# Finding the biaxial strain in the (0001) plane that gives BaTiO3 (R3m) a chosen minimum direct gap

For BaTiO3 (R3m), what biaxial strain in the (0001) plane gives a minimum direct gap of 2.719 eV within 0.020 eV? Calculations with PBEsol, done in GPAW 26.7.0, will tell us. Only a fixed set of settings is available for the runs, namely -1, 0, +1 and +2 %.

To start, we try 0 %, which gives 2.554 eV.
That is lower than we want. One run alone does not show which way the setting should change, so a second run follows at -1 %, giving 2.376 eV.
From a linear estimate based on the last two runs, about +0.9 % should reach the target. The closest setting available is +1 %, giving 2.676 eV.
We moved in the right direction but stopped short of the target. Going on to +2 % gives 2.793 eV.
The target of 2.719 eV falls between the results of the neighbouring settings +1 % and +2 %. Because neither result is within the tolerance and there is nothing in between to try, the search ends here. The closest result, 2.676 eV, comes from +1 %. A straight-line estimate between the two gives about +1.4 %.